# Finding the biaxial strain in the (0001) plane at which Al3InAs2P2 (R3m) has the volume per atom we want

Which biaxial strain in the (0001) plane brings the volume per atom of Al3InAs2P2 (R3m) to 22.13 Å³? We accept anything within 0.04 Å³. To find out, we run PBEsol in VASP. Nothing between the listed points is computed. The available settings are -2.25, -1.5, -0.75 and 0 %.

We start at 0 %. The result is 22.87 Å³. Right now we are too high. From physics, stretching a crystal usually gives it more volume. So the next run should use -1.5 %. That run gives 22.38 Å³. From a straight line through the last two runs, the target sits at roughly -2.27 %. Running at -2.25 %, the closest option, gives 22.14 Å³. This meets the target 22.13 Å³ within the tolerance. No more runs are needed.